## Adjustment of biaxial strain in the (010) plane to reach a specified density of states near the Fermi level for Co3Si2Ge (Cmmm)

This search addresses the biaxial strain in the (010) plane at which Co3Si2Ge (Cmmm) attains a density of states near the Fermi level of 0.836 states/eV per atom (tolerance 0.004 states/eV per atom), using VASP at the PBEsol level. Calculations were restricted to -2, -1, 0, +1 and +2 %.

An initial run at 0 % yields 0.848 states/eV per atom. The result is too high. Since a single run does not indicate which direction to take, a further calculation at +1 % is made, yielding 0.879 states/eV per atom.

Since the previous step increased the deviation, a run on the opposite side, at −1 %, is performed and gives 0.833 states/eV per atom. The result falls within the tolerance, and the search was terminated at this point.